Crystals of space group P2_1/m: matching a target volume per atom

The task is to find which of 13 crystals of space group P2_1/m has a volume per atom of 12.746 Å³, within 0.400 Å³. The volume per atom is calculated for one candidate at a time, with r2SCAN in the unnamed plane-wave code.

Each candidate's mean atomic mass is given in the following table.

| candidate | mean atomic mass (u) |
|---|---|
| CoNiSiGe | 54.6 |
| Si2CN4 | 17.7 |
| SiSn2Pb | 118.2 |
| SiSn2C | 69.4 |
| NiPdSi2 | 55.3 |
| Ga6S7 | 49.4 |
| Ti2NiCu | 54.5 |
| MgSnO2 | 43.8 |
| CdSO3 | 38.5 |
| AgMo | 101.9 |
| NiPtSiGe | 88.6 |
| AuSn | 157.8 |
| ZrRuSi | 73.5 |

Among crystals of space group P2_1/m, a higher mean atomic mass mostly goes with a larger volume per atom. Earlier results show this. The choice of candidate follows from it. The first candidate is NiPdSi2. Its volume per atom comes out at 13.386 Å³. The result is above the target. So a crystal with a lower mean atomic mass comes next: Ti2NiCu, at 54.5 u. It yields 13.741 Å³. Against the rule of thumb, Ti2NiCu moved the value away from the target. The mean atomic mass does not settle everything. The search carries on. Since the value exceeded the target, Ga6S7, with its lower mean atomic mass of 49.4 u, was taken next, giving 19.217 Å³. With Ga6S7, the result drifted away from the target. So the mean atomic mass is only a rough guide. The search goes on. Since the result is too high, we chose Si2CN4, whose mean atomic mass is lower at 17.7 u, and obtained 8.986 Å³. The last two results suggest, on a straight line, a mean atomic mass of about 29.4 u. The nearest candidate still open is CdSO3 (38.5 u). Its result is 12.544 Å³. This is the crystal sought. The search is complete.